Using Elk 10.4.9 with LDA, we screen 13 crystals that contain sulfur one by one for a band gap of 1.87 eV within 0.10 eV. Before these calculations, each structure was relaxed with PBE.

For guidance, the mean atomic mass of each candidate is listed:

\begin{tabular}{lrr}
\hline
candidate & structure & mean atomic mass (u) \\
\hline
TaCu3S4 & P-43m & 62.48 \\
Hg2SeS & P3m1 & 128.05 \\
ZnS & wurtzite & 48.72 \\
Y4P2S3 & P-43m & 57.08 \\
NbCu3S4 & P-43m & 51.47 \\
Li2S & antifluorite & 15.31 \\
Cu3AsS4 & P-43m & 49.23 \\
SiS2 & I-42d & 30.74 \\
LiBS2 & R3m & 20.47 \\
GeSnS2 & Cm & 63.86 \\
SnS2 & I-42d & 60.94 \\
Na2S & antifluorite & 26.01 \\
Hg3SeS2 & P3m1 & 124.14 \\
\hline
\end{tabular}

Among crystals that contain sulfur, a higher mean atomic mass has mostly gone with a smaller band gap in earlier results, and this guides the search.

1. The first candidate, Y4P2S3, gives 0.24 eV.
2. This is too low, so a crystal with a lower mean atomic mass follows: Li2S (15.31 u), giving 3.17 eV.
3. Joining the last two results by a straight line gives a mean atomic mass of about 33.84 u for the target. SiS2, with 30.74 u, is nearest and gives 3.09 eV.
4. The value is too high. NbCu3S4, with a higher mean atomic mass (51.47 u), gives 1.61 eV.
5. A straight line through the last two results puts the target at a mean atomic mass of about 47.83 u. Of the remaining candidates, ZnS (48.72 u) comes nearest and gives 1.82 eV.

The search stops here: this is the crystal sought.